### NbSeS (single layer): density of states near the Fermi level against biaxial strain in its plane

At which biaxial strain in its plane does the density of states near the Fermi level of NbSeS (single layer) reach 0.95 states/eV per atom, to within 0.01 states/eV per atom? Calculations with r2SCAN in VASP answer this. The choice is restricted to 0, +1, +2 and +3 %.

First run at 0 %: the result is 0.92 states/eV per atom.

Since the first run sat at the edge of the available settings and its value was too low, the remaining settings all lie on one side. Of these, +1 % is tried next and gives 0.95 states/eV per atom.

The result is within the tolerance. The search is complete after two runs.